Pressure and the mean nearest-neighbour distance of AlGa3B2N6 (Cm)

The aim is to find the pressure for which AlGa3B2N6 (Cm) has a mean nearest-neighbour distance of 1.6925 Å, to within 0.0009 Å. Calculations with r2SCAN, carried out in VASP 6.6.1, serve this purpose. Results can be obtained at 0, 2.5, 5 and 10 GPa, and at no other settings.

An initial calculation at 2.5 GPa yields 1.6949 Å. The result so far is too high. The relation that pressure usually brings the atoms closer together determines the side on which the search continues, and the calculation at 5 GPa yields 1.6904 Å. The search ends without a setting that meets the tolerance. The target of 1.6925 Å falls between the values obtained for 2.5 GPa and 5 GPa, two neighbouring settings, and the nearer result is that of 5 GPa, namely 1.6904 Å. Interpolating linearly between them gives an estimate of about 3.8 GPa.